This record addresses the following question: at which biaxial strain in the (0001) plane does the volume per atom of SiO2 (P3_221) reach 13.604 Å³, within 0.030 Å³? The answer is determined by calculations with PBE in VASP 6.6.1. Results exist for the settings -0.8, 0, +0.8 and +1.6 % only. Intermediate settings were not computed.

At 0 %, the initial calculation yields 13.429 Å³. As stretching a crystal usually gives it more volume, and the value obtained so far was too low, the search continued with +0.8 %. The result was 13.620 Å³. With this result the target of 13.604 Å³ is met within the tolerance, and the search ends.